### Search among crystals that contain scandium for a target band gap

The band gap was to come to 4.6 eV, within 0.2 eV, for one of 9 crystals that contain scandium. The candidates were calculated singly with PW91 in GPAW. These calculations used structures relaxed previously with PBE. The mean atomic mass of each candidate was already known and is listed below.

| candidate | structure | mean atomic mass (u) |
|---|---|---|
| Sc2Ni2Sn | P4/mbm | 65.2 |
| Sc2AlGaO6 | R3 | 28.3 |
| ScAlBi2O6 | P4/mmm | 58.6 |
| ScAl2GaO6 | R3 | 26.5 |
| ScAlIn2N4 | P2/m | 44.7 |
| Lu2ScTl9 | P-3m1 | 186.2 |
| Sc2GaInS6 | P-3m1 | 46.7 |
| YScCoNi | Pmc2_1 | 62.9 |
| ScNiBi | half-Heusler | 104.2 |

The candidates were ordered using earlier results for crystals that contain scandium: in those, a higher mean atomic mass mostly meant a smaller band gap. For Lu2ScTl9, the first candidate, the band gap came out as 0.0 eV. The value was below the target. A lower mean atomic mass was needed, and Sc2Ni2Sn, at 65.2 u, gave 0.0 eV. Too low, so the search moved to a lower mean atomic mass, choosing ScAl2GaO6 at 26.5 u. It gave 4.5 eV. This crystal met the target within the tolerance, so the search ended here.